# Screening crystals of space group P4/m for a wanted bulk modulus

Goal: find, among 11 crystals of space group P4/m, a crystal whose bulk modulus is 136 GPa give or take 6 GPa. Method: PET-MAD-S 1.6, code: UPET, one crystal per run.

From earlier calculations we already know the volume per atom of every candidate. Here they are:

```
candidate,volume per atom (Å³)
Li2WGeO6,10.1
Hf5TiSi4,17.5
Li2WSiO6,9.4
LuYB4C4,10.0
Li2TiWO6,10.6
HfTi5Si4,15.7
Na2CuSbI6,36.6
LuYP4C4,15.8
MgTi11Si8,15.4
LaYB4C4,11.0
Cs2GePbI6,45.8
```

Earlier results for crystals of space group P4/m show that those with a larger volume per atom mostly have a lower bulk modulus. We use this to guide the choice among the candidates.

First up is LuYP4C4, with a result of 69 GPa.

That is too low, so next we take a crystal with a smaller volume per atom: Li2WSiO6, whose volume per atom is 9.4 Å³. It gives 181 GPa.

Drawing a straight line through the last two points, we expect the target near a volume per atom of 12.0 Å³. So we take LaYB4C4 (11.0 Å³) and get 153 GPa.

Above target, so we go to MgTi11Si8, whose volume per atom is larger at 15.4 Å³. Result: 125 GPa.

End of search, four runs in total. To reach 136 GPa, the crystal would need a volume per atom between 11.0 Å³ and 15.4 Å³, as both the results and the search rule indicate. None of the remaining untried candidates lies there. The closest value we obtained was 125 GPa, for MgTi11Si8.